Aim: find the biaxial strain in the (11-20) plane at which La2O3 (P-3m1) has a band gap of 3.72 eV, within 0.01 eV. Calculations with PBE in the unnamed code. Geometries come from an earlier relaxation with PBEsol. The calculations can be done at -4.5, -3, -1.5 and 0 % and at no other settings.

The first calculation, at 0 %, yields 3.86 eV.

The starting setting was the end of the available range, and its value was too high. The search can move in one direction only. Next: −1.5 %, giving 3.81 eV.

Straight-line estimate: −4.2 %. Next run at the nearest available setting, −4.5 %. Result 3.59 eV.

A linear estimate gives about −2.7 %. Run at −3 %, nearest possible: 3.72 eV.

The target was 3.72 eV, and this result is within tolerance. Done.